**Finding the pressure at which NbMoN2 (P-6m2) reaches a target change in volume per atom**

The change in volume per atom of NbMoN2 (P-6m2) is to be brought to -2.568 %, within 0.200 %. The required pressure is found by runs with PBEsol, done in VASP. Calculations can be carried out at 5, 10, 15 and 20 GPa, and at no other settings.

The first run is made at 20 GPa. It gives -5.027 %. Too low a value was returned by the first run. That run had been made at an extreme setting. For this reason the remaining candidates all lie on one side, and 15 GPa is taken next. The result is -3.892 %. The target is placed at about 9.2 GPa by a straight line through the last two runs. The run at 10 GPa, the nearest setting, gives -2.683 %. The tolerance is met, so no further runs are needed.